At what strain along [001] under uniaxial stress would the transverse strain of GaIn3P4 (Cm) reach -0.19 %, within 0.03 %? Calculations with PET-MAD-S 1.6 in UPET were used to find out. Only a fixed set of settings was available for the simulations: -1, -0.5, +0.5 and +1 %.

At -0.5 %, the starting point, the result was 0.14 %. With the current value too high, the search drew on a basic fact: a crystal that is stretched in one direction usually shrinks across it. Following it, the next run was made at +0.5 % and gave -0.13 %. That step went the right way but not far enough, so the next run was at +1 %, further on. It gave -0.26 %. In the end the target of -0.19 % was bracketed but not met. The results for the neighbouring settings +0.5 % and +1 % both fell outside the tolerance, with +0.5 % nearer at -0.13 %. Joining them with a straight line gave an estimate of about +0.73 % for the point where the target would be reached.

All of these runs are collected in the following table, in the order they were carried out.

```
strain (%)	transverse strain (%)
-0.5	0.14
0.5	-0.13
1	-0.26
```